## Finding a crystal with a set band gap among crystals that contain selenium

To find a band gap of 1.25 eV, within 0.05 eV, among 11 crystals that contain selenium, we calculate the band gap of single candidates in turn, with PBEsol in the unnamed code. Below is the formation energy of each candidate, taken from earlier calculations.

```json
[
  {"candidate": "Cu2TeSe (P-6m2)", "formation energy (eV/atom)": -0.023},
  {"candidate": "Fe3Se4 (C2/m)", "formation energy (eV/atom)": -0.304},
  {"candidate": "MgSnSe3 (R-3)", "formation energy (eV/atom)": -0.655},
  {"candidate": "Cd2Cu4Si2Te7Se (P1)", "formation energy (eV/atom)": -0.082},
  {"candidate": "CdPbSeS (Pmm2)", "formation energy (eV/atom)": -0.407},
  {"candidate": "Zn3CdSe2S2 (P3m1)", "formation energy (eV/atom)": -0.692},
  {"candidate": "Cu4SeO (P-43m)", "formation energy (eV/atom)": -0.093},
  {"candidate": "Zn6Te5Se (C2/m)", "formation energy (eV/atom)": -0.193},
  {"candidate": "AlIn3Se4 (Pm-3m)", "formation energy (eV/atom)": -0.399},
  {"candidate": "NaLi2TaSe3S (Cm)", "formation energy (eV/atom)": -0.999},
  {"candidate": "MgPb3Te2Se2 (R3m)", "formation energy (eV/atom)": -0.573}
]
```

To choose the next candidate, we use a trend seen in earlier results for crystals that contain selenium: where the formation energy is higher, the band gap is mostly smaller.

1. The first candidate is Fe3Se4, and its band gap comes out as 0.00 eV.
2. Since we are below the target, we choose a crystal with a lower formation energy. Zn3CdSe2S2, at -0.692 eV/atom, gives 1.24 eV.

We have found it: Zn3CdSe2S2, with 1.24 eV, after two runs.